Search among 8 crystals that contain gallium for a minimum direct gap of 2.85 eV, within 0.08 eV. Method: HSE06 in VASP 6.6.1, one candidate per run. Geometry relaxation was done separately, with PBE+D3(BJ).

Candidates, with mean atomic mass as already known:

| candidate | structure | mean atomic mass (u) |
|---|---|---|
| LaGaTe3 | P3m1 | 118.3 |
| GaInSe2 | P-3m1 | 85.6 |
| GaInTeSe | P3m1 | 97.8 |
| AlGa5N6 | P-6m2 | 38.3 |
| GaIn3Se4 | Pm | 91.3 |
| GaInTe2 | P-6m2 | 109.9 |
| AlGaBN3 | P6_3mc | 24.9 |
| GaInTeSe | P-6m2 | 97.8 |

The choice relies on earlier results for crystals that contain gallium: where the mean atomic mass is higher, the minimum direct gap is mostly smaller.

GaInTeSe (P3m1) is calculated first: 0.84 eV.

The value is too low. AlGaBN3, with a lower mean atomic mass of 24.9 u, comes next and gives 2.83 eV.

This crystal is the one sought. Search complete.